## Finding a given maximum zone-centre phonon frequency without LO shift among crystals that contain hafnium

I looked for a crystal among 13 crystals that contain hafnium with a maximum zone-centre phonon frequency without LO shift of 673 cm⁻¹ within 10 cm⁻¹, calculating one candidate at a time with PET-OMat-S in UPET 0.3.1. Earlier calculations already give the mean nearest-neighbour distance of every candidate. They are listed below.

| candidate | structure | mean nearest-neighbour distance (Å) |
|---|---|---|
| HfTiSe4 | Cmmm | 2.567 |
| HfCrAlC | P6_3mc | 2.241 |
| Sr3HfSn2S9 | Cmmm | 2.641 |
| HfTi2N3 | P-3m1 | 2.168 |
| Hf2CrCN2 | P3m1 | 2.173 |
| HfNbSi2 | Pmmm | 2.661 |
| ZrHf2TiO8 | P-42m | 2.004 |
| Hf2WSiO8 | R3m | 1.808 |
| ZrHfTi2N4 | P4/mmm | 2.199 |
| HfSiCN | R3m | 2.088 |
| Hf2Si2Ge3C | Fmm2 | 2.210 |
| HfGe3Sn2S9 | Cmmm | 2.532 |
| HfSiN | Cmmm | 2.127 |

Earlier results for crystals that contain hafnium point to a rule that holds for most of them: a larger mean nearest-neighbour distance goes with a lower maximum zone-centre phonon frequency without LO shift. The candidates were picked on that basis.

1. I started with HfGe3Sn2S9. Its maximum zone-centre phonon frequency without LO shift comes out as 392 cm⁻¹.
2. Below the target. Hf2CrCN2 has a smaller mean nearest-neighbour distance, 2.173 Å, and gives 631 cm⁻¹.
3. The last two results give a linear estimate of about 2.110 Å for the mean nearest-neighbour distance. Among the remaining candidates, HfSiN is nearest at 2.127 Å. It gives 679 cm⁻¹.

That meets the target of 673 cm⁻¹, and the search stops after three runs.